The target was a band gap of 0.98 eV, within 0.10 eV. The candidates were 16 crystals of space group P1. I calculated one at a time, with LDA in GPAW. Before these runs, the structures were relaxed with a different method, PBEsol. For guidance I used the mean atomic mass, which is known for all of them:

| candidate | mean atomic mass (u) |
|---|---|
| BaSrCd2As4O14 | 44.2 |
| Ni2PtRuSi2Ge2 | 76.9 |
| Zn6As2PBr3 | 67.7 |
| Si3Sn | 50.7 |
| TiSiGe2N4O2 | 30.9 |
| Mg3Zn2CdO6 | 34.3 |
| SiGeSnPb2C3 | 83.7 |
| Nb4As3PO16 | 36.8 |
| Mg3Zn2GeO6 | 31.0 |
| Te5Se | 119.5 |
| Mg6Zn4CdHgO12 | 38.0 |
| Zn2CdHg7Te10 | 146.2 |
| YScTa2O8 | 52.0 |
| SiSn3 | 96.1 |
| ZnCu2SnSe3S | 72.5 |
| MgZnCd2Te3S | 91.2 |

Earlier results for crystals of space group P1 show that those with a higher mean atomic mass mostly have a smaller band gap. I used that to pick the next candidate.

1. The first run was for Mg3Zn2GeO6. It gave a band gap of 1.43 eV.
2. The result was above the target. So I went to a higher mean atomic mass and chose BaSrCd2As4O14 (44.2 u). That gave 2.45 eV.
3. The rule of thumb failed for BaSrCd2As4O14. Its result moved away from the target, so mean atomic mass doesn't decide everything. The search went on. To bring the value down toward the target, a crystal with a higher mean atomic mass is chosen next: MgZnCd2Te3S, at 91.2 u, which gives 0.97 eV.

This one fits, so I stopped here.